We want to find the pressure at which SnSiO4 (Pmmm) has a minimum direct gap of 2.2 eV, to within 0.1 eV. The calculations use PBEsol in Quantum ESPRESSO 7.5. In this set of calculations, runs are possible at 0, 5, 10 and 20 GPa and nowhere in between.

At 0 GPa, the first result is 1.8 eV. We started at the edge of the range and landed too low. From here the search can only go one way, so we try 10 GPa. This gives 2.2 eV. That is within the tolerance, so the search ends here after two runs.